Finding the strain along [100] under uniaxial stress that gives Ba2HfGeO6 (P4/mmm) a target volume per atom

The study seeks the strain along [100] under uniaxial stress at which Ba2HfGeO6 (P4/mmm) has a volume per atom of 13.091 Å³, within 0.010 Å³. We run PBEsol in ABINIT to find it. Runs are available at -2, -1, 0, +1 and +2 % and at no other setting.

The search begins at 0 %, which gives 13.165 Å³.

The value so far is too high. Since stretching a crystal usually gives it more volume, the search moves to -1 %, which gives 13.094 Å³.

The result lies within the tolerance, which ends the search after two runs.